One by one, 11 crystals of space group I4/mmm can be calculated with SevenNet-l3i5 in SevenNet. The question is which of them has a maximum zone-centre phonon frequency without LO shift of 377.0 cm⁻¹, within 20.0 cm⁻¹.

Earlier calculations give the mean nearest-neighbour distance of each candidate, as listed below.

| candidate | mean nearest-neighbour distance (Å) |
|---|---|
| Li2MgNb2O7 | 2.0452 |
| CoCu2 | 2.4697 |
| AgRe4 | 2.7143 |
| AlPd7 | 2.7416 |
| In2Pb3O6 | 2.2180 |
| HfTa2C3 | 2.2381 |
| YScIn2N4 | 2.3158 |
| NbGe2 | 2.8041 |
| Ca2VO4 | 2.0291 |
| CdSn4S5 | 2.6929 |
| YSc2InN4 | 2.3062 |

A pattern from earlier results for crystals of space group I4/mmm helps here: those whose mean nearest-neighbour distance is larger mostly have a maximum zone-centre phonon frequency without LO shift that is lower.

We begin with Li2MgNb2O7. Its maximum zone-centre phonon frequency without LO shift comes out as 751.2 cm⁻¹. That is too high, so the next candidate should have a larger mean nearest-neighbour distance: CdSn4S5, at 2.6929 Å. It gives 229.3 cm⁻¹. A straight line through the last two results puts the target at a mean nearest-neighbour distance of about 2.5096 Å. Of the crystals left, CoCu2 comes nearest, at 2.4697 Å, and gives 307.9 cm⁻¹. If the last two results are joined by a straight line, the target falls at a mean nearest-neighbour distance of roughly 2.2735 Å. Of the remaining crystals, YSc2InN4 (2.3062 Å) is nearest, and it yields 538.4 cm⁻¹. The value is above the target, so the next choice is YScIn2N4, with a larger mean nearest-neighbour distance of 2.3158 Å, and it gives 468.3 cm⁻¹. The search ends without a match. Going by the results so far and the rule that steered the search, the crystal sought should have a mean nearest-neighbour distance between 2.3158 Å and 2.4697 Å, yet none of the untried candidates falls in that range. The closest result came from CoCu2, at 307.9 cm⁻¹.